At which biaxial strain in the (001) plane does NaNbO3 (Pna2_1) have a density of 4.73 g/cm³, to within 0.01 g/cm³? Calculations with LDA in GPAW 26.7.0 are used to answer this. The available settings are -1.5, 0, +1.5 and +3 %, and runs at settings in between are not possible.

A first run at 0 % comes out at 4.81 g/cm³. So far the result is too high. It is known that stretching a crystal usually lowers its density. Following this, the search moves to +3 % and obtains 4.66 g/cm³.

Next, +1.5 % is chosen as the setting nearest to +1.6 %, where a straight line through the last two runs meets the target. It gives 4.73 g/cm³. That is close enough to 4.73 g/cm³, and the search stops after three runs.